Selecting from crystals that contain cadmium by effective electron mass

The aim is to find, among 8 crystals that contain cadmium, a crystal whose effective electron mass is 0.320 mₑ to within 0.010 mₑ. Candidates are calculated one after another using PBEsol in GPAW. The minimum direct gap of each candidate is known from earlier calculations and is listed below.

\begin{tabular}{lrr}
\hline
candidate & structure & minimum direct gap (eV) \\
\hline
MgCdHF3 & Cmcm & 4.5 \\
Zn3Cd3Te5S & Cm & 0.6 \\
ZnCd7Te8 & P3m1 & 0.7 \\
BeCd2Te2S & I-4m2 & 1.0 \\
RbCdBr3 & cubic perovskite & 1.3 \\
Zn2CdS3 & I-4m2 & 1.6 \\
TiCd2SnO6 & R3 & 2.3 \\
CdHgSn2Te4 & Cm & 0.6 \\
\hline
\end{tabular}

Previous calculations on crystals that contain cadmium show that a larger effective electron mass is mostly found together with a larger minimum direct gap. The next candidate is chosen with this in mind.

For the first candidate, RbCdBr3, the effective electron mass comes out as 0.150 mₑ. The value lies below the target. Moving to a larger minimum direct gap, the next choice is TiCd2SnO6 (minimum direct gap: 2.3 eV), with the result 0.326 mₑ. This is the crystal that was sought, and the search ends here.